# Identification of a crystal with a target effective electron mass among crystals that contain tellurium

Which of the 13 crystals that contain tellurium has an effective electron mass of 0.27 mₑ? A result within 0.02 mₑ is accepted, and the effective electron mass is obtained for each candidate separately from PBE+D3(BJ) calculations in CP2K. The crystal structures had been relaxed with PBE before these calculations were made.

For each candidate, the band gap has been calculated previously. These values are collected in the table.

```
candidate      structure  band gap (eV)
MgZn2CdTe4            Cm            1.1
Zn5TeSe2S2         I-4m2            1.0
TeSe3O12             P-1            0.7
K6ZnTe4           P6_3mc            1.6
Mg2ZnCd4HgTe8       Imm2            0.6
Zn3CdTe2Se2         Cmm2            0.6
Cd3Pb3Te4Se2        P3m1            0.5
Li2GeTeO6             R3            1.7
Mg3CdTe2Se2         Cmm2            1.3
ZnCd3Te2Se2         Cmm2            0.5
ZnCd3Te3Se           R3m            0.6
AlGaCu2Te4           I-4            0.4
K6HgTe4           P6_3mc            1.3
```

Earlier results for crystals that contain tellurium show a tendency for a larger band gap to go with a larger effective electron mass, and this tendency guides the search.

The search is begun with Li2GeTeO6, for which 0.53 mₑ is obtained.

Since the result exceeds the target, the next candidate should have a smaller band gap. Zn5TeSe2S2 is chosen (1.0 eV), and 0.10 mₑ is obtained.

The value lies below the target. A candidate with a larger band gap is therefore needed, and Mg3CdTe2Se2, with 1.3 eV, is calculated, giving 0.14 mₑ.

As the result is too low, K6ZnTe4 is taken next, its band gap of 1.6 eV being larger. The calculation gives 0.26 mₑ.

This result is within the tolerance of the target, so the search among the crystals is complete.